Out of 11 crystals of space group P2/c, which one has a band gap of 4.381 eV, within 0.100 eV? We calculate band gap one candidate at a time with r2SCAN+D3(BJ) in GPAW 26.7.0. Here is the formation energy of each candidate, from earlier calculations:

```json
[
  {"candidate": "ZrI4", "formation energy (eV/atom)": -1.38},
  {"candidate": "HfCl4", "formation energy (eV/atom)": -2.16},
  {"candidate": "Mg2SO4", "formation energy (eV/atom)": -1.64},
  {"candidate": "Cu2SO4", "formation energy (eV/atom)": -0.85},
  {"candidate": "Zn2SO4", "formation energy (eV/atom)": -1.27},
  {"candidate": "Cd2SO4", "formation energy (eV/atom)": -1.29},
  {"candidate": "ZrCl4", "formation energy (eV/atom)": -2.16},
  {"candidate": "SnCl4", "formation energy (eV/atom)": -1.16},
  {"candidate": "Hg2TeO4", "formation energy (eV/atom)": -0.69},
  {"candidate": "HfBr4", "formation energy (eV/atom)": -1.82},
  {"candidate": "ZrBr4", "formation energy (eV/atom)": -1.84}
]
```

For crystals of space group P2/c, a higher formation energy has mostly gone with a smaller band gap in earlier results, so that's a useful guide here. First up is Mg2SO4: 0.990 eV. This is too low. A crystal with a lower formation energy is next. This is HfCl4, with a formation energy of -2.16 eV/atom. It gives 4.316 eV. This one meets the target of 4.381 eV within the tolerance, which makes it the crystal we were after.